We determine the pressure at which CdS (wurtzite) attains a band gap of 1.224 eV to within 0.009 eV, using PBEsol in VASP. The accessible settings are restricted to 0, 1.5, 3, 4.5 and 6 GPa.

Starting from 0 GPa, the calculation gives 1.086 eV. The first run used a setting at one end of the available range and gave a value below the target, so only settings on one side remain. The next run, at 3 GPa, gives 1.181 eV. A straight line through the last two runs reaches the target at about 4.4 GPa. The nearest available setting, 4.5 GPa, gives 1.222 eV. This value falls inside the tolerance, which concludes the search.